At which biaxial strain in the (10-10) plane does the volume per atom of ZnHgTeSe (R3m) reach 28.1 Å³, within 0.1 Å³? PBEsol calculations in VASP 6.6.1 answer this. The set of possible settings consists of -3, -2, -1 and 0 % and nothing in between.

We start at 0 % and obtain 28.4 Å³. We know that stretching a crystal usually gives it more volume. With the current value too high, this points to −2 %, which yields 27.8 Å³. Through the last two results, a straight line hits the target near −1.0 %. At −1 %, the nearest setting we can use, we get 28.1 Å³. With this run the target 28.1 Å³ is met within the tolerance. The search is complete after three runs.